Goal: an in-plane stress of -5.593 GPa for IrO2 (rutile), within 1.000 GPa, by adjusting the biaxial strain in the (001) plane. All runs use PBEsol in the unnamed code. In this workflow I am limited to the settings -2.4, -1.2, +1.2 and +2.4 %.

My first run is at +1.2 % and gives 5.374 GPa. So far the result has been too high. More stretching needs more tensile stress, which is why I chose -2.4 % for the next run. The result was -12.779 GPa. The straight line through the last two results crosses the target at about -1.0 %. At the nearest setting, -1.2 %, I get -6.023 GPa. The run at -1.2 % meets the target of -5.593 GPa with -6.023 GPa, after three runs in total.